The task is to find which of 10 crystals of space group P4mm that contain germanium has a density of 9.045 g/cm³, within 0.300 g/cm³. The density is calculated for one candidate at a time with MACE-MPA-0 in MACE.

Each candidate's mean atomic mass is known in advance. The values are:

| candidate | mean atomic mass (u) |
|---|---|
| Ti2V2SiGe | 49.72 |
| Zn3FeNi3Ge | 62.59 |
| WMoSi2Ge2 | 80.20 |
| VWSi2Ge2 | 72.70 |
| NiRuSiGe | 65.12 |
| Mn3GaFe3Ge | 59.34 |
| Pt2SiGe | 122.72 |
| LiLaZn4Ge4 | 69.79 |
| Ti2Ge2TeO | 64.10 |
| VIrRuGe | 104.22 |

In earlier results for crystals of space group P4mm that contain germanium, the density has mostly been higher where the mean atomic mass is higher, so the mean atomic mass serves as a guide for picking candidates.

Our first calculation, for Pt2SiGe, gives a density of 13.320 g/cm³. The result is above the target. We move to a crystal with a lower mean atomic mass, WMoSi2Ge2 at 80.20 u, and obtain 9.220 g/cm³. Its result is within the tolerance, so the search stops here with this crystal as the answer.